### Locating the strain along a shortest lattice vector under uniaxial stress that gives Ga6Te3Se2S (single layer) a chosen minimum direct gap

Calculations with PBE0, run in the unnamed code, are used to find the strain along a shortest lattice vector under uniaxial stress at which Ga6Te3Se2S (single layer) has a minimum direct gap of 2.17 eV to within 0.02 eV. Before the calculations, the structures were relaxed using PBE. Only the following settings can be calculated: 0, +1.5, +3 and +6 %.

The search starts at 0 %, which gives 2.49 eV. Too high at the first, end-of-range setting. That leaves settings on one side only. The next, +3 %, gives 2.32 eV. The straight line through the two most recent runs meets the target at about +5.6 %. At +6 %, the nearest setting, the result is 2.16 eV. That meets the target of 2.17 eV within the tolerance, and the search stops after three runs.